Screening crystals that contain antimony by band gap

Target: a band gap of 1.021 eV, within 0.040 eV. Candidates: 9 crystals that contain antimony. Each is calculated in turn with G0W0@PBE in ABINIT. Structures had been relaxed with PBE before these calculations. The mean atomic mass of each candidate is already known:

```
candidate              mean atomic mass (u)
AlB2SbP2 (P3m1)                        38.7
YGaSb2 (P3m1)                         100.5
K2Sn2SbP (P3m1)                        78.1
ScPdSb (half-Heusler)                  91.0
CaMg2Sb2 (P-3m1)                       66.4
SrMg2Sb2 (P-3m1)                       76.0
NbFeSb (half-Heusler)                  90.2
B3SbAsP (P3m1)                         43.3
TaFeSb (half-Heusler)                 119.5
```

In earlier results for crystals that contain antimony, mean atomic mass and band gap mostly move in opposite directions. A candidate with a higher mean atomic mass is therefore expected to have a smaller band gap.

K2Sn2SbP comes first. Its band gap is 0.424 eV.

The last result is too low. A lower mean atomic mass points to B3SbAsP (43.3 u), which gives 1.029 eV.

This is the crystal that was looked for, so the search ends.